The task is to find, among 11 platinum-doped crystals, one whose gap between filled and empty levels is 0.438 eV to within 0.020 eV. Each candidate is calculated in turn with PBEsol in the unnamed plane-wave code.

We start from known values. The distance to the site's neighbours of each candidate has been calculated before, and the table shows the results.

```json
[
  {"candidate": "ZnO", "crystal structure": "wurtzite", "defect": "Pt-doped, cell of 36 atoms", "mean distance to neighbours (Å)": 2.1553},
  {"candidate": "Hf3N4", "crystal structure": "I-43d", "defect": "Pt-doped, cell of 28 atoms", "mean distance to neighbours (Å)": 2.3220},
  {"candidate": "Ge3N4", "crystal structure": "P6_3/m", "defect": "Pt-doped, cell of 28 atoms", "mean distance to neighbours (Å)": 2.0060},
  {"candidate": "MgSe", "crystal structure": "zinc blende", "defect": "Pt-doped, cell of 54 atoms", "mean distance to neighbours (Å)": 2.5059},
  {"candidate": "ScNiSb", "crystal structure": "half-Heusler", "defect": "Pt-doped, cell of 48 atoms", "mean distance to neighbours (Å)": 2.6893},
  {"candidate": "GaSb", "crystal structure": "zinc blende", "defect": "Pt-doped, cell of 32 atoms", "mean distance to neighbours (Å)": 2.5546},
  {"candidate": "Si3N4", "crystal structure": "P31c", "defect": "Pt-doped, cell of 28 atoms", "mean distance to neighbours (Å)": 1.9931},
  {"candidate": "BaNiO2", "crystal structure": "Cmcm", "defect": "Pt-doped, cell of 32 atoms", "mean distance to neighbours (Å)": 2.0310},
  {"candidate": "Cu2O", "crystal structure": "Pn-3m", "defect": "Pt-doped, cell of 24 atoms", "mean distance to neighbours (Å)": 2.0138},
  {"candidate": "ZnSe", "crystal structure": "wurtzite", "defect": "Pt-doped, cell of 36 atoms", "mean distance to neighbours (Å)": 2.4707},
  {"candidate": "ZnS", "crystal structure": "zinc blende", "defect": "Pt-doped, cell of 32 atoms", "mean distance to neighbours (Å)": 2.3561}
]
```

Earlier calculations on platinum-doped crystals show that the gap between filled and empty levels mostly decreases as the distance to the site's neighbours increases. This rule, which we apply only to platinum-doped crystals, guides the choice.

A calculation for Pt-doped ZnSe comes first and yields 0.000 eV.

The result is below the target. The next candidate should have a smaller distance to the site's neighbours, so we take Pt-doped Si3N4 (1.9931 Å) and obtain 0.529 eV.

From a straight line through the last two results we estimate a distance to the site's neighbours of 2.0753 Å. The nearest candidate left is Pt-doped BaNiO2, with 2.0310 Å, giving 0.211 eV.

The value falls short, which points to a crystal with a smaller distance to the site's neighbours. For Pt-doped Ge3N4 (distance to the site's neighbours 2.0060 Å) the calculation yields 0.437 eV.

Since this crystal meets the target, the search is finished after four runs.